For ZrC (rock salt), which pressure gives a maximum zone-centre phonon frequency without LO shift of 460.56 cm⁻¹, within 3.00 cm⁻¹? I find out by running PBE calculations in Quantum ESPRESSO 7.5. Runs are available at 0, 4, 8, 12 and 16 GPa and at no other setting.

At 0 GPa, the first result is 418.39 cm⁻¹. My first run already used a setting at one end of the range, and its value came out too low. That leaves only settings on one side, so I try 8 GPa next. It gives 448.35 cm⁻¹.

By a straight line through the two most recent points, the target lies at about 11.3 GPa. At 12 GPa, the closest setting I can use, I get 461.91 cm⁻¹. That is within the tolerance, which ends the search.

The following table gathers the runs described above, listed in the order I ran them.

```
pressure (GPa)  max. phonon at Γ, no LO shift (cm⁻¹)
0                                             418.39
8                                             448.35
12                                            461.91
```